Selecting a crystal with a target density from crystals that contain oxygen

Which of 12 crystals that contain oxygen reaches a density of 10.005 g/cm³, within 0.200 g/cm³? To answer this, the density is calculated with PW91 in SIESTA 5.4.2, one candidate after another.

The mean atomic mass of each candidate is already known and is listed in the table below.

<table>
<tr><th>candidate</th><th>structure</th><th>mean atomic mass (u)</th></tr>
<tr><td>AlBiO3</td><td>R3c</td><td>56.79</td></tr>
<tr><td>RbLaCuO3</td><td>Imm2</td><td>55.99</td></tr>
<tr><td>Sr2TiNbO6</td><td>P4/mmm</td><td>41.20</td></tr>
<tr><td>Ba2LaTaO6</td><td>R-3</td><td>69.05</td></tr>
<tr><td>Li4H3BrO3</td><td>P2_1/m</td><td>14.43</td></tr>
<tr><td>Ti4O5</td><td>I4/m</td><td>30.16</td></tr>
<tr><td>AlInCu2O4</td><td>P2/m</td><td>41.61</td></tr>
<tr><td>SrMoO3</td><td>cubic perovskite</td><td>46.31</td></tr>
<tr><td>SrCaTi2O6</td><td>P4/mmm</td><td>31.94</td></tr>
<tr><td>V2Cd2O7</td><td>C2/m</td><td>39.88</td></tr>
<tr><td>Ba3PbS2O10</td><td>Cm</td><td>52.71</td></tr>
<tr><td>HfO2</td><td>P2_1/c</td><td>70.16</td></tr>
</table>

The choice of candidates is guided by earlier results for crystals that contain oxygen, in which the density is mostly higher where the mean atomic mass is higher.

1. The first candidate is RbLaCuO3, and its density is calculated to be 5.815 g/cm³.
2. This falls short of the target, and the search therefore turns to a crystal with a higher mean atomic mass, namely HfO2 (70.16 u). Its result is 9.910 g/cm³.

The search therefore ends with this crystal, which matches the target of 10.005 g/cm³ after two runs.